Finding a target effective electron mass among crystals that contain silicon

The task is to find, among 14 crystals that contain silicon, one with an effective electron mass of 0.300 mₑ, to within 0.010 mₑ. Each candidate is calculated separately with PBEsol in SIESTA.

Earlier calculations give the band gap for every candidate, as listed below.

```
candidate	structure	band gap (eV)
Si22GeSn	P1	0.382
Si4SnC5	Imm2	0.751
ZnSiO3	R-3	3.934
Hf2SiSnO8	Imm2	2.347
Si9Ge	R3m	0.427
Si5SnN8	Pm	2.821
Si5GeN8	Pm	3.867
Ti3SiO8	P2/m	1.442
MgZnSiO4	Imma	3.134
MgSiAs2	Pna2_1	1.502
ZrSi2O6	C222	5.143
HfSiO4	P-6m2	5.298
Mg6SiTe2C	Fm-3m	0.720
KLaSiCO6	Pmn2_1	3.731
```

To choose among the candidates, we use what earlier results for crystals that contain silicon show: a larger band gap mostly comes with a larger effective electron mass.

The first calculation, for HfSiO4, gives an effective electron mass of 0.589 mₑ.

That is too high, so the next candidate has a smaller band gap: Si5SnN8, with 2.821 eV. It gives 0.611 mₑ.

Contrary to the rule of thumb, Si5SnN8 takes the value further from the target. Clearly the band gap is not the only factor, and we go on. Since the result lies above the target, we turn to a crystal with a smaller band gap. This is Si22GeSn, at 0.382 eV, and it gives 0.266 mₑ.

A linear estimate through the last two results gives a band gap of about 0.622 eV. Next is Mg6SiTe2C, with 0.720 eV, the closest among the remaining candidates. The result is 0.297 mₑ.

The search ends with this crystal, after four runs.